### Share of Ta replaced by Nb required for a target lattice parameter c in K3Ta3B2O12 (P-62m)

For K3Ta3B2O12 (P-62m), the share of Ta replaced by Nb giving a lattice parameter c of 3.944 Å, within 0.002 Å, was sought. The runs used MACE-MPA-0 in MACE 0.3.16. Runs were available for 0, 33.3, 66.7 and 100 %, and only for these.

Starting at 33.3 %, the calculation returned 3.955 Å.

Since the result was too high and a single run gave no direction, a second run followed at 100 %. The result was 3.974 Å.

The previous step led away from the target, so a run at 0 %, on the opposite side, followed, giving 3.944 Å.

This lay close enough to 3.944 Å, and the search was ended after three runs.